This search looks for a crystal with a formation energy of −0.19 eV/atom, within 0.01 eV/atom, among 10 crystals of space group Fmm2 that contain boron. The formation energy is calculated with PET-OMat-S in UPET, one candidate at a time. Earlier calculations provide the starting data. The table lists the mean nearest-neighbour distance for each candidate.

\begin{tabular}{lr}
\hline
candidate & mean nearest-neighbour distance (Å) \\
\hline
FeCoPd2B2 & 2.2456 \\
FeCoNi2B2 & 2.1245 \\
Al2B2PN3 & 1.7509 \\
MnCoNi2B2 & 2.1295 \\
FeCo2NiB2 & 2.1276 \\
Fe2NiPdB2 & 2.1881 \\
CoNi2PtB2 & 2.1648 \\
Fe2NiRuB2 & 2.1843 \\
Fe2CoNiB2 & 2.1304 \\
FeCoPt2B2 & 2.2561 \\
\hline
\end{tabular}

Earlier results for crystals of space group Fmm2 that contain boron show that those with a larger mean nearest-neighbour distance mostly have a higher formation energy. This guides the choice of candidates. The first calculation is for FeCoNi2B2. The formation energy is −0.26 eV/atom. The value is too low. Fe2NiPdB2 is calculated next, because its mean nearest-neighbour distance of 2.1881 Å is larger. The result is −0.12 eV/atom. A linear estimate from the last two results points to a mean nearest-neighbour distance of about 2.1563 Å. The closest remaining candidate is CoNi2PtB2, with 2.1648 Å. Its result is −0.18 eV/atom. Its result matches the target of −0.19 eV/atom within the tolerance. This crystal is the one sought.